The task is to determine the pressure that brings the volume per atom of Al2Cu (antifluorite) to 15.0 Å³ ± 0.1 Å³, by calculations with r2SCAN in VASP. Results can be obtained at 0, 5, 10 and 20 GPa, but not at intermediate settings.

At 10 GPa, the starting point, the result is 14.5 Å³. So far the result is too low. It is known that pressure lowers the volume per atom. The search therefore moves to 0 GPa, which gives 15.7 Å³.

The last two runs, joined by a straight line, meet the target near 5.8 GPa. Of the available settings, 5 GPa is closest. It gives 15.0 Å³. With the target at 15.0 Å³, the result falls within the tolerance. The search therefore stops.